Question: which biaxial strain in its plane brings the electron affinity of CdMoSeO6 (single layer) to 5.092 eV, within 0.001 eV? We use r2SCAN calculations in VASP 6.6.1 to find out. Pick the setting from this list: -3, -1.5, 0, +1.5 and +3 %. Other values cannot be run.

The first run is at 0 %. It gives 5.109 eV. The result is above the target. To find the direction, we run at +1.5 %. This gives 5.141 eV. A straight line through the last two points crosses the target near -0.8 %. The closest setting we can run is -1.5 %. It gives 5.095 eV. The last step went the right way, but not far enough. We go further, to -3 %. This gives 5.092 eV. That meets the target of 5.092 eV. No more runs are needed.